### Searching single layers for a chosen ionisation energy

Our task is to find a crystal. It should have an ionisation energy of 8.132 eV, within 0.100 eV. The candidates are 11 single layers, and we calculate them one by one with LDA in GPAW 26.7.0. All structures had been relaxed in advance. That relaxation used PBE+D3(BJ), a different method. Here is a table of the band gap for all candidates. The values come from earlier calculations.

\begin{tabular}{lr}
\hline
candidate & band gap (eV) \\
\hline
ZrHf2TiS8 & 0.48 \\
Zr2Hf2Se3S5 & 0.43 \\
HfSn2S6 & 0.80 \\
MgZnI4 & 1.93 \\
MgZnCl4 & 4.33 \\
TiS3 & 0.19 \\
P2Se3 & 1.86 \\
ZrHf3S8 & 0.93 \\
MgZnBr4 & 3.58 \\
ZnCd2Cl6 & 3.94 \\
ZrTiN2Cl2 & 1.13 \\
\hline
\end{tabular}

For single layers, a larger band gap mostly goes with a higher ionisation energy. Earlier results show this. It helps us pick the next candidate.

We start with ZrTiN2Cl2. The calculation gives 7.076 eV. The result is below what we want. We turn to MgZnI4, which has a larger band gap of 1.93 eV. Its calculation gives 6.419 eV. Here the rule of thumb fails. MgZnI4 moved us away from the target. The band gap does not explain everything. We continue. We are below the target, so we go to MgZnCl4, whose band gap is larger at 4.33 eV. This gives 8.091 eV. This is the crystal we were looking for. The search stops here.